# Finding a crystal with a chosen electron affinity among films with (001) faces

Among 9 films with (001) faces, one with an electron affinity of 2.104 eV is wanted. Results within 0.070 eV count as a match. The electron affinity comes from RPBE calculations in SIESTA, done for one candidate after another. The crystal structures had been relaxed with PBEsol before these calculations. Earlier calculations provide the band gap of all candidates. These values are listed below.

```
candidate     crystal structure              film  band gap (eV)
LiAlO2(001)            P4_12_12             7.8 Å           3.92
KBrO4(001)               I4_1/a             6.5 Å           3.41
Si3Ge2(001)                C2/m  10.6 Å, H-capped           1.33
ZrO2(001)                P2_1/c            10.4 Å           3.60
Al4SiO8(001)               C2/m             7.4 Å           2.51
HfO2(001)                rutile             6.4 Å           4.36
Ta3N5(001)                 Cmcm            10.2 Å           1.20
GeSnO4(001)              P2_1/c             9.8 Å           0.86
YNbO4(001)                 P2/c             5.3 Å           4.13
```

Among films with (001) faces, a larger band gap mostly goes with a smaller electron affinity. This is known from earlier results. It helps us choose the next candidate.

The first crystal to be calculated is Al4SiO8(001). It gives 3.937 eV. The value lies above the target. A crystal with a larger band gap is therefore next. This is HfO2(001), at 4.36 eV. The result is 1.709 eV. From the last two results, a straight line points to a band gap near 4.03 eV. Among those left, YNbO4(001) has the closest value, 4.13 eV. The calculation gives 2.721 eV. After three runs, no matching crystal was found. The search rule and the earlier results set the expected band gap between 4.13 eV and 4.36 eV. However, no untried candidate has a band gap in this interval. The nearest result belongs to HfO2(001), with a value of 1.709 eV.